Aim of this experiment: find the share of Br replaced by I that brings the maximum zone-centre vibration frequency of Cs2AgBiBr6 (Fm-3m) to 166.98 cm⁻¹ (tolerance 2.00 cm⁻¹). Method: PBEsol, as implemented in VASP. Each run must use one of the settings 0, 16.7, 66.7, 83.3 and 100 %. Other settings are not available.

We start at 0 % and obtain 174.95 cm⁻¹. Because the opening run was made at an extreme setting and already gave a value that is too high, the search can only move in one direction. We continue with 16.7 %, which yields 167.73 cm⁻¹. That meets the target of 166.98 cm⁻¹: at 16.7 % the result is 167.73 cm⁻¹. The search took two runs.